### Finding the biaxial strain in the (100) plane at which MgZn2CdO4 (Pmm2) has the desired maximum zone-centre phonon frequency without LO shift

This search concerns MgZn2CdO4 (Pmm2): which biaxial strain in the (100) plane brings its maximum zone-centre phonon frequency without LO shift to 586 cm⁻¹, within 1 cm⁻¹? Each run is a calculation with LDA in VASP 6.6.1. Runs may be made at -3, -2, -1 and 0 %. No other settings are possible.

The search begins at 0 %, with a result of 572 cm⁻¹. The first value, obtained at the extreme setting, falls short of the target. Only one side is left open, and the next run, with -2 %, gives 586 cm⁻¹. This value meets the tolerance, and no further runs are needed.